## Which biaxial strain in the (010) plane yields the wanted density for MgAl2O4 (Imma)

The density of MgAl2O4 (Imma) should come to 3.461 g/cm³, within 0.009 g/cm³. The biaxial strain in the (010) plane that achieves this is sought with PET-OMat-S in UPET 0.3.1. At -1.2, 0, +1.2 and +2.4 % a run is possible, and at no other setting.

The first run, at 0 %, gives 3.528 g/cm³. The value so far is too high. Since stretching a crystal usually lowers its density, the next setting is +2.4 %. It gives 3.403 g/cm³. Drawing a straight line through the last two results puts the target at about +1.3 %. The run at +1.2 %, the nearest setting, gives 3.463 g/cm³. This lies within the tolerance. Done in three runs.

All runs described above are listed below in the order they were made.

```json
[
  {"strain (%)": 0, "density (g/cm³)": 3.528},
  {"strain (%)": 2.4, "density (g/cm³)": 3.403},
  {"strain (%)": 1.2, "density (g/cm³)": 3.463}
]
```